Finding the biaxial strain in the (0001) plane at which WSe2 (P6_3/mmc) reaches a target mean nearest-neighbour distance

Question: at which biaxial strain in the (0001) plane does the mean nearest-neighbour distance of WSe2 (P6_3/mmc) reach 2.536 Å, within 0.001 Å? Calculations with PBE+D3(BJ) in VASP 6.6.1 answer it. Runs are possible only at 0, +1.5, +3 and +4.5 %.

We start at +3 % and get 2.555 Å. With the value too high, the search turns to 0 %, because stretching a crystal usually moves its atoms apart. The run gives 2.536 Å. With this result inside the tolerance, the search ends. It takes two runs in all.